The task is to find the biaxial strain in the (001) plane at which Ga3InSb2As2 (Cmm2) has a mean nearest-neighbour distance of 2.6090 Å, within 0.0020 Å. The runs use PBE in VASP. Results can be obtained for -1, 0, +1 and +2 %, and for no other settings.

The first run, at +2 %, gives 2.6152 Å.

So far the result is too high, and stretching a crystal usually moves its atoms apart. This points to 0 % as the next setting. It gives 2.5951 Å.

From the last two runs, a linear estimate gives about +1.4 %. Of the settings available, +1 % is nearest: 2.6050 Å.

Neither +1 % nor +2 % gives a result within the tolerance, although the target of 2.6090 Å lies between them and no setting exists in between. The nearer one is +1 %, which gives 2.6050 Å. Interpolating linearly, the target would be reached at about +1.4 %.